This search looks for the biaxial strain in the (010) plane that brings the volume per atom of V2WMoS8 (Pmm2) to 16.005 Å³ (tolerance 0.080 Å³). Calculations use PBE+D3(BJ) in VASP. The available settings are limited to -3, -1.5, 0, +1.5 and +3 %, and the answer must be sought among these.

Run 1 at 0 % gives 16.842 Å³. The value so far is too high. Since stretching a crystal usually gives it more volume, the next run uses -3 %, which gives 15.976 Å³. Close enough to 16.005 Å³, so we're done. For the record, interpolation between runs puts exactly 16.005 Å³ at about -2.90 %.